We want to know at which strain along [100] under uniaxial stress the mean nearest-neighbour distance of SrTiO3 (Imma) comes to 2.1284 Å, allowing 0.0004 Å either way. RPBE calculations in SIESTA will tell us. The settings you can choose from are -1.5, -1, -0.5 and 0 %, and nothing in between can be run.

The calculation at 0 % comes out at 2.1317 Å.

So far the value is too high. Since stretching a crystal usually moves its atoms apart, the next run uses -1 %, which gives 2.1272 Å.

Drawing a straight line through the last two results, we expect the target at about -0.73 %. We run at the closest available setting, -0.5 %, and get 2.1286 Å.

The result is within the tolerance, and the search is finished after three runs.